The aim here is to find the biaxial strain in the (100) plane at which Al2CoNi (P4/mmm) has a volume per atom of 11.692 Å³, give or take 0.030 Å³, using calculations with PBEsol in VASP. The choice is limited, as the calculations can be carried out only at -1.2, 0, +1.2 and +2.4 %.

A first calculation at +1.2 % comes out at 11.621 Å³. At this point the value is too low. It is well established that stretching a crystal usually gives it more volume, so +2.4 % is the sensible next step. It gives 11.777 Å³. No available setting hits the target. The neighbouring settings +1.2 % and +2.4 % bracket 11.692 Å³, yet both miss it by more than the tolerance allows. The nearest result comes from +1.2 %, with 11.621 Å³. Interpolating linearly between them puts the target at roughly +1.7 %.